At which pressure does the lattice parameter c of SiO2 (P6_222) come to 5.5314 Å, to within 0.0020 Å? We answer this question with CHGNet 0.3.0 calculations in the chgnet package. The admissible settings for a run are 0, 2, 4 and 6 GPa. No other values can be treated.

A first calculation at 0 GPa gives a value of 5.5678 Å.
As the value found so far is too high and pressure usually shortens the lattice parameters, the search continues with 4 GPa. The result at this setting is 5.5313 Å.
The target of 5.5314 Å is reached at 4 GPa, where the value is 5.5313 Å. The search took two runs in total.
Interpolated between the runs, the setting for exactly 5.5314 Å is about 3.99 GPa.